**Data for Zr5CdPb3 (P6_3/mcm): strain normal to the plane against biaxial strain in the (0001) plane**

Calculations with PBEsol in GPAW were used to determine the biaxial strain in the (0001) plane at which the strain normal to the plane of Zr5CdPb3 (P6_3/mcm) reaches 0.27 %, within 0.05 %. No settings other than -1, -0.5, +0.5 and +1 % were considered in the calculations.

The first run, at +1 %, gives −0.47 %. The next run used +0.5 %, which gave −0.24 %. This setting was chosen on the side indicated by physics, since a crystal that is stretched in a plane usually gets thinner across it and the preceding value was too low.

By a linear estimate from the last two runs, the target lies at about −0.61 %. The run is made at the nearest available setting, −0.5 %, and gives 0.25 %. This value lies within the tolerance, so the search was concluded after three runs.